**The mean nearest-neighbour distance of InAlSb2 (R3m) as a function of biaxial strain in the (0001) plane**

For InAlSb2 (R3m) I wanted the biaxial strain in the (0001) plane at which the mean nearest-neighbour distance reaches 2.7025 Å, within 0.0010 Å. I searched for it with PBEsol calculations in VASP. The available settings are -0.75, 0, +0.75 and +1.5 %. No runs are possible between or beyond these values.

I started at +0.75 %, which gave 2.7133 Å. The value so far is too high. Since stretching a crystal usually moves its atoms apart, I moved to -0.75 %, which gave 2.6999 Å. Since the target falls between the runs at -0.75 % and +0.75 %, I chose 0 %, between the two. It gave 2.7066 Å. No setting met the tolerance. The target of 2.7025 Å lies between the results for -0.75 % and 0 %, which are neighbouring settings, but neither result is close enough. The closer of the two is -0.75 %, at 2.6999 Å. A straight line between the two results reaches the target at about -0.46 %.

For reference, here are all of these runs in the order they were carried out.

| strain (%) | mean nearest-neighbour distance (Å) |
|---|---|
| 0.75 | 2.7133 |
| -0.75 | 2.6999 |
| 0 | 2.7066 |